Among 15 crystals that contain indium, which one has a band gap close to 2.376 eV? We accept anything within 0.100 eV. Each run is an MS2 calculation in GPAW 26.7.0. Before these calculations, the crystal structures had been relaxed. The method for that was PBE.

The mean atomic mass is available for all candidates. Here are the values:

```
candidate           mean atomic mass (u)
In2PN (P3m1)                          69
AlGaInP3 (Cm)                         51
InP (zinc blende)                     73
CuInS2 (R3m)                          61
AlInO3 (R3c)                          38
InTe (I4/mcm)                        121
In2Cu (CdI2 type)                     98
AlGaIn2O6 (P-6m2)                     42
Y2GaInO6 (P-6m2)                      46
InAlN2 (P3m1)                         42
In2SbAs (R3m)                        107
In4Ag (Ccce)                         113
In2NiCu2Au (P-6m2)                   102
In8P3N5 (P3m1)                        68
LiInO2 (R-3m)                         38
```

For crystals that contain indium, a higher mean atomic mass mostly goes with a smaller band gap. That is what earlier results show. So it guides which candidate we pick. Take In8P3N5 first. It gives 0.000 eV. Below target. We go to LiInO2, with its lower mean atomic mass of 38 u, and get 2.445 eV. This is close enough to 2.376 eV. So this crystal is the one we wanted.